Among 9 crystals that contain zirconium, a crystal is sought whose Fermi velocity lies within 0.200 ×10⁵ m/s of 3.686 ×10⁵ m/s. The Fermi velocity is obtained candidate by candidate from revTPSS calculations in VASP 6.6.1. The structures used here were relaxed beforehand with PBEsol. Each candidate's mean atomic mass, known beforehand, is given in the following table.

| candidate | mean atomic mass (u) |
|---|---|
| ZrVN2 (P4/mmm) | 42.5 |
| Zr2CN (R-3m) | 52.1 |
| Zr2NO (R-3m) | 53.1 |
| ZrTiN2 (R-3m) | 41.8 |
| ZrTaCN (R3m) | 74.5 |
| BaZrPI (R3m) | 96.6 |
| ZrHfCN (P4/mmm) | 73.9 |
| ZrCu2Pd (P4/mmm) | 81.2 |
| ZrSe2 (fluorite) | 83.1 |

Earlier results for crystals that contain zirconium show that those with a higher mean atomic mass mostly have a lower Fermi velocity, and this guides the choice of candidates.

1. The first candidate is ZrTiN2, whose Fermi velocity comes out as 6.998 ×10⁵ m/s.
2. As the value is too high, the search moved to a higher mean atomic mass, taking ZrHfCN (73.9 u). The outcome was 8.658 ×10⁵ m/s.
3. Against expectation, the value for ZrHfCN lies further from the target, so the mean atomic mass cannot account for everything. The search is continued nonetheless. Because the result is too high, a candidate with a higher mean atomic mass followed, namely BaZrPI with 96.6 u. The calculated value is 2.189 ×10⁵ m/s.
4. The result lies below the target. Accordingly, ZrCu2Pd was selected, whose mean atomic mass of 81.2 u is lower. Its calculation yielded 3.548 ×10⁵ m/s.

This crystal meets the requirement, and the search is accordingly closed.